## Solution: choosing the biaxial strain in the (110) plane that gives MnGa4 (Im-3m) its wanted Sommerfeld coefficient

Using PBEsol+DMFT in w2dynamics, runs at several settings of biaxial strain in the (110) plane are made until the Sommerfeld coefficient of MnGa4 (Im-3m) lies within 0.020 mJ/(K²·mol of atoms) of 3.360 mJ/(K²·mol of atoms). The crystal structures were relaxed beforehand with another method, PBEsol. DMFT describes the paramagnet at 600 K. At settings other than -1, 0, +1 and +2 %, no runs are possible.

A first calculation at 0 % yields 3.487 mJ/(K²·mol of atoms). That is too high, and one run alone does not show which way to go, so a second run is made at +2 %. It gives 3.708 mJ/(K²·mol of atoms). By a linear estimate from the last two runs, the target lies near -1.1 %. The closest setting available, -1 %, gives 3.346 mJ/(K²·mol of atoms). That result is close enough to the target of 3.360 mJ/(K²·mol of atoms), and the search stops after three runs.